Among 11 films that contain gallium, the one with a surface energy of 0.75 J/m², within 0.01 J/m², is sought. Candidates are calculated one after another with r2SCAN, using VASP 6.6.1. The table below lists the mean nearest-neighbour distance of each candidate as obtained in earlier calculations.

\begin{tabular}{lrrr}
\hline
candidate & crystal structure & film & mean nearest-neighbour distance (Å) \\
\hline
Al2GaSb2As(100) & Imm2 & 6.4 Å & 2.521 \\
Ga2In3As5(11-20) & R3m & 4.2 Å & 2.479 \\
GaAs(001) & Pa-3 & 10.4 Å & 2.398 \\
GaIn2Sb2As(010) & Imm2 & 5.7 Å & 2.810 \\
GaInP2(11-20) & P3m1 & 8.0 Å & 2.379 \\
Ga3In2As4P(11-20) & R3m & 6.1 Å & 2.447 \\
CsGaS2(001) & C2/c & 11.0 Å & 2.562 \\
GaIn2AsP2(010) & Imm2 & 12.3 Å & 2.442 \\
GaAlAs2(11-20) & R3m & 8.0 Å & 2.432 \\
AlGaPN(11-20) & P3m1 & 5.2 Å & 1.981 \\
Ga2SbAs(11-20) & P3m1 & 6.2 Å & 2.488 \\
\hline
\end{tabular}

In selecting candidates, use was made of the observation that films that contain gallium with a larger mean nearest-neighbour distance mostly have a lower surface energy, according to earlier results. The search begins with GaInP2(11-20), which gives 0.64 J/m². The value falls short of the target. The next candidate therefore has a smaller mean nearest-neighbour distance: AlGaPN(11-20), at 1.981 Å, which gives 0.75 J/m². Its value lies within the tolerance, and it is thus the crystal sought.